### Selecting one of the crystals of space group Pmm2 by its formation energy

The task is to find, among 11 crystals of space group Pmm2, one with a formation energy of -1.83 eV/atom ± 0.05 eV/atom. Candidates are calculated one after another with PBE+D3(BJ) in GPAW. The mean nearest-neighbour distance of each candidate is known from earlier calculations and is listed in the table below.

| candidate | mean nearest-neighbour distance (Å) |
|---|---|
| Zr2BrN2Cl | 2.32 |
| W3MoSe8 | 2.53 |
| NbWMo2S8 | 2.41 |
| CaTiCl2O2 | 2.19 |
| HfVW2S8 | 2.41 |
| ZnCd2SnO4 | 2.07 |
| Zr3TiSe8 | 2.56 |
| TiW3Te4Se4 | 2.60 |
| ReWMo2Se8 | 2.52 |
| TiSiS2 | 2.45 |
| NbWSn2S8 | 2.47 |

Among crystals of space group Pmm2, a larger mean nearest-neighbour distance has mostly gone together with a higher formation energy in earlier results. The search uses this as a guide.

We start with NbWSn2S8. Its formation energy comes out as -0.53 eV/atom. The result lies above the target, which points to a smaller mean nearest-neighbour distance. The next candidate is CaTiCl2O2, with 2.19 Å, and it gives -2.55 eV/atom. The straight line through the two latest results reaches the target at a mean nearest-neighbour distance near 2.29 Å, so Zr2BrN2Cl, at 2.32 Å the nearest remaining choice, is calculated next. It gives -1.84 eV/atom. This value satisfies the tolerance, and the search among the crystals stops with this one.